Locating the share of Mn replaced by Hf at which Ta3Mn3Sb2 (Pmm2) reached the desired mean nearest-neighbour distance

For Ta3Mn3Sb2 (Pmm2), the aim was to find the share of Mn replaced by Hf at which the mean nearest-neighbour distance came to 2.6001 Å, to within 0.0090 Å. This was done by calculations with PBE, using the unnamed plane-wave code. No settings other than 0, 33.3, 66.7 and 100 % could be used for the runs.

A first run was made at 33.3 %. It gave 2.6492 Å.

The value was too high. Since one run alone did not indicate the direction, a second one followed at 100 %, giving 2.7861 Å.

A linear estimate from the last two runs placed the target near 9 %. The run was made at the nearest available setting, 0 %, and gave 2.6028 Å.

The result was therefore close enough to the target of 2.6001 Å, and no further runs were made.